Dependence of the band gap of B2AsN (P-4m2) on biaxial strain in the (001) plane

The biaxial strain in the (001) plane at which the band gap of B2AsN (P-4m2) reaches 2.032 eV, within 0.009 eV, is sought by calculations with GFN1-xTB in tblite 0.8.0. Runs are possible only at the following settings: 0, +0.5, +1 and +1.5 %.

The first run, at +1.5 %, gives 1.919 eV. +0.5 % was chosen next and gave 2.009 eV. It was selected because the first run, made at an extreme setting, gave a value that was too low, which leaves only the settings on one side. As the last step fell short, the search continues in the same direction at 0 %, where 2.053 eV is found. 2.032 eV is bracketed by the results for 0 % and +0.5 %, two neighbouring settings, but neither result is within the tolerance, so no setting is found. The nearest result, 2.053 eV, was obtained for 0 %. Interpolation along a straight line between the two gives about +0.24 %.